We searched 8 crystals that contain oxygen for one with a minimum direct gap of 7.19 eV, within 0.10 eV, calculating the minimum direct gap of each candidate in turn with PBEsol+D3 in GPAW 26.7.0. The crystal structures had been relaxed beforehand with PBEsol.

The mean atomic mass of each candidate was already known and is listed below.

<table>
<tr><th>candidate</th><th>structure</th><th>mean atomic mass (u)</th></tr>
<tr><td>MgZn2O3</td><td>P3m1</td><td>34</td></tr>
<tr><td>ZnSO4</td><td>F-43m</td><td>27</td></tr>
<tr><td>CO2</td><td>Ima2</td><td>15</td></tr>
<tr><td>Al2GaInO6</td><td>R3</td><td>33</td></tr>
<tr><td>MgAl2O4</td><td>spinel</td><td>20</td></tr>
<tr><td>Mg4ZnCdO6</td><td>P2/m</td><td>31</td></tr>
<tr><td>BaCO3</td><td>R-3c</td><td>39</td></tr>
<tr><td>SiO2</td><td>C222_1</td><td>20</td></tr>
</table>

Earlier results for crystals that contain oxygen showed that those with a higher mean atomic mass mostly had a smaller minimum direct gap, and this guided the choice of candidates.

First, Al2GaInO6 was calculated, giving a minimum direct gap of 3.10 eV.

The result was below the target, and we moved to a lower mean atomic mass with MgAl2O4 (20 u), which gave 5.23 eV.

Since the value was too low, the next candidate had a lower mean atomic mass. This was CO2, with a mean atomic mass of 15 u, and it gave 7.20 eV.

That result matched 7.19 eV within the tolerance, so the search stopped after three runs.